The question considered here is which thickness of a film with (110) faces brings the mean nearest-neighbour distance of CdSe (zinc blende) to 2.5937 Å, to within 0.0020 Å. It is answered by calculations in GPAW with PBEsol. Runs were possible at 4.3, 8.6, 12.9 and 17.2 Å only, and the discussion below is confined to these settings.

The search begins at 17.2 Å, where the result is 2.6011 Å. With the initial run placed at the end of the range and its result lying above the target, every remaining candidate setting lies on a single side. Of these, 8.6 Å is taken next, and it gives 2.5822 Å.

As the target is enclosed by the results at 8.6 Å and 17.2 Å, the search continues at 12.9 Å, which lies within this interval, and gives 2.5927 Å. As this value is within the tolerance of the target, the search is concluded, having required three runs in total.

All calculations discussed in this section are summarised below in chronological order.

| thickness (Å) | mean nearest-neighbour distance (Å) |
|---|---|
| 17.2 | 2.6011 |
| 8.6 | 2.5822 |
| 12.9 | 2.5927 |